There are 15 crystals that contain magnesium to choose from. We look for one with a transverse speed of sound of 1.8 km/s, within 0.1 km/s. The transverse speed of sound is calculated with PET-OMAD-S in UPET 0.3.1, one candidate at a time.

We already have the mean atomic mass of each candidate. The table shows these values.

```
candidate           mean atomic mass (u)
Y4MgZnSe8 (F-43m)                  76.93
MgZnS2 (P-4m2)                     38.45
Mg2Zn2Te3Se (R3m)                  80.14
MgScB4 (Pmmm)                      18.75
MgZnHgTe3 (Imm2)                  112.18
MgZn2CdS4 (I-42m)                  49.46
MgTl2C2 (P-3m1)                    91.42
MgAu2SnSe4 (C2/m)                 106.60
Mg2ZnHgTe4 (Cm)                   103.12
LaMg2Ag (Heusler)                  73.85
SrCaMg4Sb4 (C2/m)                  71.20
Li2MgZnAs2 (P-4m2)                 42.23
Mg4TeSe2S (Cm)                     51.85
SrMgSi (P4/nmm)                    46.67
Mg2TeSe (Cm)                       63.80
```

Among crystals that contain magnesium, a higher mean atomic mass mostly goes with a lower transverse speed of sound. This is known from earlier results. It guides the choice of candidates.

We begin with SrCaMg4Sb4, which gives 2.5 km/s.

We are above the target. Next is Mg2Zn2Te3Se, with a higher mean atomic mass of 80.14 u. Its result is 1.8 km/s.

This crystal meets the tolerance. The search ends after two runs.